The aim is a mean nearest-neighbour distance of 2.456 Å for ZrNiSi2 (Pmn2_1), within 0.001 Å, and the setting to vary is the biaxial strain in the (001) plane. Each run is a PBEsol calculation in VASP 6.6.1. Runs are possible at -1, -0.5, 0, +0.5 and +1 %, and at no other settings.

I begin at 0 %, which gives 2.443 Å. The value so far is too low. Since stretching a crystal usually moves its atoms apart, I move to +1 %, which gives 2.456 Å. The result lies within the tolerance of the target, so I am done after two runs.